## Search over share of Sc replaced by Al for a target mean nearest-neighbour distance of ScN (rock salt)

The aim was to find the share of Sc replaced by Al that brings the mean nearest-neighbour distance of ScN (rock salt) to 2.213 Å, within 0.010 Å. I calculated it with PBE in VASP. The answer has to come from runs at 0, 25, 50, 75 and 100 %, as I cannot run at any other setting.

I started at 75 %, which gives 2.109 Å. Too low, but from one run alone I could not tell which way to move. A second run at 50 % gives 2.166 Å. Taking the last two runs and joining them by a straight line gives about 29 % for the target. Running 25 %, the closest available, gives 2.218 Å. With this result the search is finished, after three runs in total.